Screening films that contain magnesium for a target band gap

Among 11 films that contain magnesium, one with a band gap of 3.47 eV within 0.10 eV is sought. PBE calculations in VASP, one candidate at a time. From previous calculations, the candidates have the following mean nearest-neighbour distances:

```
candidate           crystal structure                     film  mean nearest-neighbour distance (Å)
MgC2(001)                      I4/mmm                    5.6 Å                                1.576
MgSiN2(110)                     I-42d                    6.5 Å                                1.785
MgAl2InCu2(110)                     –   9 Å, Mg at the surface                                2.541
CaMg2Sb2(0001)                  P-3m1                   22.7 Å                                2.924
MgTiO3(001)                      C2/m                    5.9 Å                                1.907
MgCd2SeS2(11-20)                 P3m1                    4.2 Å                                2.459
Mg2Pb(110)                          –  10 Å, Pb at the surface                                2.957
Mg2Sn2SbAs3(11-20)                  –   9 Å, Sb at the surface                                2.617
MgCdSeS(11-20)                   P3m1                    4.2 Å                                2.449
MgS(001)                    rock salt                   15.7 Å                                2.576
MgPb(110)                      P4/mmm                    7.8 Å                                3.219
```

Among films that contain magnesium, those with a larger mean nearest-neighbour distance have mostly had a smaller band gap in earlier results, which guides the search.

MgCdSeS(11-20) first. Its band gap comes out as 2.72 eV.

Since the target is undershot, the next candidate is MgTiO3(001), whose mean nearest-neighbour distance is smaller at 1.907 Å, and it returns 3.42 eV.

This crystal is the one looked for, and the search ends here.